This search asks at which thickness of a film with (100) faces FeCo (Cmmm) reaches a density of states near the Fermi level of 1.057 states/eV per atom, within 0.008 states/eV per atom. VASP 6.6.1 with PBEsol supplies the values. Only the settings 4.2, 5.6, 6.9 and 8.3 Å are available for a run, and the search stays within them.

We start at 4.2 Å and obtain 1.389 states/eV per atom.

The search starts at the end of the available range, but the value there is too high. As a result, every remaining candidate lies on one side, and 6.9 Å comes next. It yields 1.055 states/eV per atom. The search ends here, since the result matches 1.057 states/eV per atom within the tolerance.